# Control of the uniaxial stress of Si (diamond) through the strain along [001] under uniaxial stress

Calculations with LAMMPS at the modified Tersoff level were used to find the strain along [001] under uniaxial stress for which the uniaxial stress of Si (diamond) lies within 0.300 GPa of 1.469 GPa. I could run the calculations only at the following settings: -2, -1, +1 and +2 %.

The first run, at −2 %, gave −2.596 GPa. It is known that more stretching needs more tensile stress. Because the current value was too low, this pointed to −1 % as the next setting, and the run there gave −1.300 GPa. A linear estimate from the last two results puts the target near +1.1 %. I used the closest available setting, +1 %, which gave 1.285 GPa. Since this value lies within the tolerance, no further runs were needed, and the search took three runs in total.